Which of 11 crystals of space group P3m1 has a Debye temperature of 196.4 K, within 20.0 K? The Debye temperature is calculated with GFN1-xTB in tblite 0.8.0, one candidate at a time. Table: mean nearest-neighbour distance of each candidate, from earlier calculations.

| candidate | mean nearest-neighbour distance (Å) |
|---|---|
| Ge5Sn2C | 2.3826 |
| Si6GeSn5 | 2.4886 |
| AlGaIn4P6 | 2.4916 |
| Al2Ga4SbAs5 | 2.4758 |
| Al2Ga4As5N | 2.3467 |
| Si5PbC6 | 1.9417 |
| GaInP2 | 2.4554 |
| AlGa2As2P | 2.4271 |
| Ga2InP3 | 2.4433 |
| In3As2P | 2.6023 |
| AlB5As2P4 | 1.9662 |

Guide for the choice: in earlier results for crystals of space group P3m1, the Debye temperature was mostly lower where the mean nearest-neighbour distance was larger.

The first candidate is GaInP2, with a Debye temperature of 319.2 K. Above the target. Next is In3As2P, whose mean nearest-neighbour distance is larger at 2.6023 Å, with a result of 196.8 K. That is the crystal sought. Search complete after two runs.